To find the biaxial strain in the (010) plane that gives Si2GeSn (Pm) a volume per atom of 25.958 Å³ (within 0.090 Å³), I ran the unnamed code with PBE at several settings. We can only run it at 0, +1.5, +3 and +4.5 %.

The first run, at 0 %, gave 24.864 Å³. We are too low at this point. It is known that stretching a crystal usually gives it more volume. That points to +1.5 %, which gives 25.438 Å³. A linear estimate from the last two runs puts the target near +2.9 %. I used +3 %, the closest setting available. The result was 25.982 Å³. This lies within the tolerance of the target. The search took three runs.